Calculations with MACE-MPA-0 in MACE 0.3.16 are used to identify which of 13 crystals of 5 elements has a shear modulus of 27 GPa, to within 2 GPa. They are done one candidate at a time. The formation energy of each candidate is known from earlier calculations and is listed in the following table.

| candidate | structure | formation energy (eV/atom) |
|---|---|---|
| MgCdSi2As2P2 | C2 | -0.27 |
| NiPd3Pt2SiGe2 | Pm | -0.53 |
| TaNb2VC2N2 | Pm | -0.61 |
| Ba4BiSb2AsO12 | I4/mmm | -2.11 |
| Mg5HgTe2Se3S | Cm | -0.98 |
| LaYCu2Te2O2 | P4mm | -1.92 |
| AlGaInSb2As | Cm | -0.20 |
| HfTiSiGeO8 | I-4m2 | -2.83 |
| Ba2NaLiPd2H6 | P-3m1 | -0.46 |
| Sc2AlGa3P3N3 | Cm | -0.80 |
| Li2In2SiGe3O12 | P1 | -2.06 |
| ScAlGa3InN6 | Cm | -0.70 |
| AlIn2BSbAs3 | Cm | 0.06 |

Earlier results for crystals of 5 elements show that those with a higher formation energy mostly have a lower shear modulus. This guides the choice of the next candidate.

The search opens with HfTiSiGeO8. Its shear modulus is 70 GPa.

The value is above the target, which points to a higher formation energy. Accordingly, LaYCu2Te2O2 (formation energy -1.92 eV/atom) is calculated and gives 27 GPa.

The result falls within the tolerance, and the search among the crystals stops here after two runs.